Using PET-OMat-S in UPET 0.3.1, we look for the biaxial strain in the (0001) plane at which WMoN2 (P3m1) has a density of 12.83 g/cm³, give or take 0.02 g/cm³. In this workflow the setting can take the values -2.4, -1.6, -0.8 and 0 % and nothing in between.

The first run, at 0 %, gives 12.54 g/cm³.

So far the result is too low, and stretching a crystal usually lowers its density. The search therefore moves to −1.6 %, on the side that corrects this, and obtains 12.83 g/cm³.

This meets the target: at −1.6 % the value is 12.83 g/cm³. The search took two runs.